This experiment searches 11 crystals of space group P2_1/c for a band gap of 2.521 eV, allowing 0.200 eV either way. Each candidate is calculated separately with HSE06, using VASP. Before these calculations, the crystal structures had been relaxed with PBEsol.

The mean atomic mass of each candidate is already known and is listed below.

| candidate | mean atomic mass (u) |
|---|---|
| PbSe2O5 | 56 |
| PbTe2O5 | 68 |
| PdPtSe2S2 | 87 |
| ZrSe2 | 83 |
| BaSc2ZrO6 | 41 |
| InCuBr3 | 84 |
| BaLa2ZrO6 | 60 |
| YScGa2O6 | 37 |
| RuAsS | 69 |
| PbS2O5 | 44 |
| ZrTiO4 | 34 |

The choice of candidates is guided by a trend seen in earlier results for crystals of space group P2_1/c: where the mean atomic mass is higher, the band gap is mostly smaller.

The first run is for PbTe2O5 and gives 3.772 eV. Because the last result exceeds the target, ZrSe2 is taken next for its higher mean atomic mass of 83 u. Its result is 0.857 eV. A linear estimate from the last two results places the target near a mean atomic mass of 74 u. The closest remaining candidate is RuAsS, with 69 u, which yields 1.650 eV. The search ends here without a match. From the results so far and the rule that guided the search, the wanted crystal should have a mean atomic mass between 68 u and 69 u, but none of the untried candidates falls in that range. The closest result was that of RuAsS, with 1.650 eV.